Sought here is the biaxial strain in the (0001) plane that gives Al7Ni (P-6m2) a volume per atom of 15.73 Å³ within 0.02 Å³. The values come from PBEsol in VASP. Sampling is restricted to 0, +0.75, +1.5 and +2.25 %, with nothing in between.

A first calculation at 0 % returns 15.26 Å³. Next is +1.5 %, chosen because stretching a crystal usually gives it more volume and the value so far is too low. It gives 15.57 Å³.

A straight line through the last two runs reaches the target at about +2.27 %. The nearest available setting, +2.25 %, gives 15.73 Å³. The target of 15.73 Å³ is met within the tolerance, and the search is complete after three runs.

All runs described above are listed below in the order in which they were made.

| strain (%) | volume per atom (Å³) |
|---|---|
| 0 | 15.26 |
| 1.5 | 15.57 |
| 2.25 | 15.73 |